AgIO4 (I-42m): minimum direct gap against thickness of a film with (110) faces

This search varies the thickness of a film with (110) faces for AgIO4 (I-42m). The target is a minimum direct gap of 2.576 eV, give or take 0.030 eV. The calculations use HSE06@PBE in GPAW 26.7.0. All structures come from an earlier relaxation with PBE. Runs are possible only at 3.7, 7.4, 11.1 and 14.7 Å.

A run at 14.7 Å comes first. It gives 2.309 eV. The first run at an extreme setting gave a value that was too low. This leaves settings on one side only. We therefore try 7.4 Å. The result is 2.563 eV. This is close enough to the target of 2.576 eV. The search is complete.